On the choice of pressure that gives VC (rock salt) a desired change in volume per atom

We ask what pressure brings the change in volume per atom of VC (rock salt) to -5.23 %, allowing a deviation of 0.20 %. The answer is sought through calculations with PBEsol in Quantum ESPRESSO. Runs are possible at no settings other than 5, 10, 15 and 20 GPa, so the question can be answered only to within the spacing of this set.

We begin at 15 GPa, where the calculation gives -4.11 %.

This is too high, and since a single run does not show which way to go, a second run is made at 20 GPa. It gives -5.30 %. The value is within the tolerance, so the search stops at this point.